### Finding the pressure at which Li2S (antifluorite) reaches a target minimum direct gap

Question: at which pressure does the minimum direct gap of Li2S (antifluorite) reach 4.73 eV, within 0.04 eV? Calculations with WC in Elk answer it. These calculations use structures relaxed earlier with PBEsol. Runs are possible only at 0, 5, 10, 15 and 20 GPa.

At 0 GPa, the first result is 4.19 eV.

The first run uses the setting at one end of the range and gives a value that is too low. Only settings on one side remain, so 5 GPa comes next. It gives 4.72 eV. That is within the tolerance. The search ends after two runs.